Search across 8 crystals with the wurtzite structure. Target band gap: 7.8 eV ± 0.2 eV. Each candidate is run with B3PW91 in PySCF. These calculations start from structures relaxed with PBEsol.

The table lists the known mean atomic mass of each candidate.

| candidate | mean atomic mass (u) |
|---|---|
| CdTe | 120.00 |
| LiCl | 21.20 |
| InP | 72.90 |
| AgCl | 71.66 |
| SiSn | 73.40 |
| AlN | 20.49 |
| InN | 64.41 |
| LiBr | 43.42 |

The choice follows a trend seen before in crystals with the wurtzite structure. A higher mean atomic mass there mostly means a smaller band gap.

Run 1, LiBr: 6.6 eV. This lies below the target. A crystal with a lower mean atomic mass is tried next: LiCl, at 21.20 u. The result is 7.7 eV. The result is close enough to 7.8 eV, so this crystal is the one. Search finished.